**The biaxial strain in the plane normal to [001] at which Se (P3_121) attains a given volume per atom**

Calculations with PBE in the unnamed plane-wave code serve to find the biaxial strain in the plane normal to [001] at which the volume per atom of Se (P3_121) equals 31.7 Å³ within 0.2 Å³. No settings other than -3.23, -0.57, 0, +0.95 and +3.4 % were accessible to the calculations.

The search starts at -0.57 %, which gives 29.6 Å³. It is known that stretching a crystal usually gives it more volume. As the current value is too low, the next run uses +0.95 % and gives 30.4 Å³.

A straight line through the last two runs reaches the target at about +3.42 %. The nearest available setting, +3.4 %, gives 31.8 Å³. The search thus ends after three runs, the target of 31.7 Å³ being met within the tolerance.